### Which of the crystals of space group Imm2 that contain carbon came closest to the wanted transverse speed of sound

Which of 11 crystals of space group Imm2 that contain carbon had a transverse speed of sound of 2.2 km/s, within 0.1 km/s? To find out, we calculated the transverse speed of sound of one candidate at a time, using PET-OMat-S in UPET. Earlier calculations had given us the volume per atom for each candidate. The table below lists them.

<table>
<tr><th>candidate</th><th>volume per atom (Å³)</th></tr>
<tr><td>Ge2Sn5C3</td><td>20.91</td></tr>
<tr><td>HfTi2CN2</td><td>10.62</td></tr>
<tr><td>Ge2Pb5C3</td><td>24.16</td></tr>
<tr><td>GeSn5C4</td><td>18.53</td></tr>
<tr><td>TaNbCrC3</td><td>10.67</td></tr>
<tr><td>Ta5NbC3N3</td><td>11.88</td></tr>
<tr><td>GePb5C4</td><td>21.52</td></tr>
<tr><td>ZrNb2CN2</td><td>11.61</td></tr>
<tr><td>TaNbMoC3</td><td>11.05</td></tr>
<tr><td>Ta5VC3N3</td><td>11.60</td></tr>
<tr><td>MoSi2C3</td><td>11.32</td></tr>
</table>

Our choice was guided by earlier results for crystals of space group Imm2 that contain carbon. In those, a larger volume per atom had mostly come with a lower transverse speed of sound.

We began with Ge2Sn5C3 and obtained a transverse speed of sound of 2.6 km/s.

We were above the target. Following the rule of thumb, we tried Ge2Pb5C3, whose volume per atom of 24.16 Å³ is larger. The result was 1.8 km/s.

From a linear estimate through the last two points, the target lay near a volume per atom of 22.54 Å³. The nearest candidate left was GePb5C4, with 21.52 Å³. Its result was 2.2 km/s.

This was the crystal we had been looking for, so the search stopped here.